The question addressed is which biaxial strain in the (001) plane brings the in-plane stress of MgZn2O3 (C2/m) to 5.659 GPa, within 0.600 GPa. Answers are obtained from rigid-ion Morse calculations carried out in LAMMPS 22 Jul 2025. Within this study, a crystal can be evaluated at -1.5, -0.75, +0.75 and +1.5 % only.

The initial setting is -0.75 %. This gives -2.918 GPa. The result up to this point is too low. Given that more stretching needs more tensile stress, the setting +0.75 % is examined next. It gives 2.755 GPa.

The last two results, joined by a straight line, point to about +1.52 %. Calculation at the nearest available setting, +1.5 %, returns 5.322 GPa. The result at +1.5 %, 5.322 GPa, is sufficiently close to 5.659 GPa. In total, three runs were needed.